### Screening of crystals of three elements by minimum direct gap

Search over 15 crystals of three elements. Target minimum direct gap: 4.375 eV within 0.200 eV. Each candidate is a separate evGW0@r2SCAN calculation in VASP. The crystal structures were relaxed beforehand with PBEsol.

Each candidate's mean atomic mass is known in advance:

| candidate | structure | mean atomic mass (u) |
|---|---|---|
| AlBN2 | P3m1 | 16.5 |
| HgPtS2 | P3m1 | 114.9 |
| LiHS | Pmc2_1 | 13.3 |
| Zn3SeS2 | P6_3mc | 56.5 |
| Ca2MgO3 | Immm | 25.4 |
| Al2AsP | Pmn2_1 | 40.0 |
| CsNa2As | Heusler | 63.5 |
| Cs2PtCl6 | Fm-3m | 74.8 |
| ScNbO4 | Cmmm | 33.6 |
| KHS | Pmc2_1 | 24.1 |
| Si5SnN8 | I-4 | 26.5 |
| Zr2N2O | I4/mmm | 45.3 |
| Ca2MgSe3 | Immm | 56.9 |
| NbAlO4 | P2_12_12 | 30.6 |
| Si5GeN8 | I-4 | 23.2 |

The search relies on earlier results for crystals of three elements. In these, the minimum direct gap is mostly smaller where the mean atomic mass is higher.

The search starts with Zr2N2O, which gives 3.203 eV. The value is too low, so the search moves to a lower mean atomic mass. Si5SnN8 has 26.5 u, and its result is 5.460 eV. Linear estimate from the last two results: mean atomic mass of about 35.5 u. Nearest remaining candidate: ScNbO4, 33.6 u. Result: 3.936 eV. The two latest results on a straight line point to a mean atomic mass near 31.6 u. Of the remaining crystals, NbAlO4 is closest, with 30.6 u. It gives 4.481 eV. This crystal fits. The search is complete after four runs.